## Finding the biaxial strain in the (0001) plane that sets the mean nearest-neighbour distance of Al2SbAs (R3m)

We look for the biaxial strain in the (0001) plane at which Al2SbAs (R3m) has a mean nearest-neighbour distance of 2.509 Å. A deviation of up to 0.001 Å is accepted. Each run is a PET-OMat-S+D3(BJ) calculation with UPET. The list of possible settings is fixed: -0.5, 0, +0.5 and +1 %. Runs at other settings are not possible.

At 0 %, the first calculation gives 2.513 Å. The search stands at a value that is too high. It is known that stretching a crystal usually moves its atoms apart. Following that, the next setting is -0.5 %. It gives 2.509 Å. The result falls within the tolerance. The search is done, with two runs in total.